The aim is to find, among 12 crystals of space group P-6m2, a crystal whose bulk modulus is 196.78 GPa within 10.00 GPa. We calculate one candidate after another, using r2SCAN in the unnamed code.

For each candidate, the mean nearest-neighbour distance is available from previous calculations and is listed below.

```
candidate  mean nearest-neighbour distance (Å)
Zr3HfN4                                 2.2822
Cr3Ge2                                  2.3495
TaW2C3                                  2.2022
Ga2InCuO4                               1.9725
Zr2TiNbN4                               2.2046
HfNbN2                                  2.2263
LaPtSb                                  2.8884
TaNb2P3                                 2.5393
Ta4NbN5                                 2.2233
TiTaN2                                  2.1598
Nb3MoN4                                 2.1896
La3ScGe3                                2.9633
```

Previous results for crystals of space group P-6m2 point to a simple trend, in which those with a larger mean nearest-neighbour distance mostly have a lower bulk modulus. The choice of candidates follows this trend.

The first candidate is Ta4NbN5, and its bulk modulus comes out as 355.00 GPa. Too high, so we move to a larger mean nearest-neighbour distance and try TaNb2P3 (2.5393 Å). Its result is 197.92 GPa. This is the crystal we were looking for, and the search ends here.